For Hf2Sn2TeSe4S3 (single layer), we search for the biaxial strain in its plane that gives a film height of 3.41 Å within 0.01 Å. The calculations use PBE in VASP. The available settings are -2, -1, 0, +1 and +2 %, and no others.

The search begins at +2 %, where the result is 3.34 Å. A first result below the target at the outermost setting leaves only one direction open. The search therefore turns to 0 % and finds 3.37 Å. From a linear estimate through the last two runs, the target lies at about −2.7 %. The closest setting we can use is −2 %, which gives 3.48 Å. A straight line through the two latest results crosses the target near −0.7 %. We therefore calculate at −1 %, the nearest setting, and get 3.41 Å. With this value inside the tolerance, no further run is needed.